Using r2SCAN in VASP 6.6.1, the band gap of La2SeO2 (P-3m1) is calculated at several values of the biaxial strain in the (10-10) plane until it comes to 2.693 eV, within 0.010 eV. Possible runs are restricted to the settings -0.5, 0, +0.5 and +1 %.

The first run, at +1 %, gives 2.665 eV. First run: extreme setting, value too low. Only the settings on one side remain, so +0.5 % comes next. Result: 2.715 eV. Settings +0.5 % and +1 % are neighbours, and their results bracket 2.693 eV. Neither is close enough. The nearest result comes from +0.5 % (2.715 eV). Linear interpolation puts the target near +0.72 %.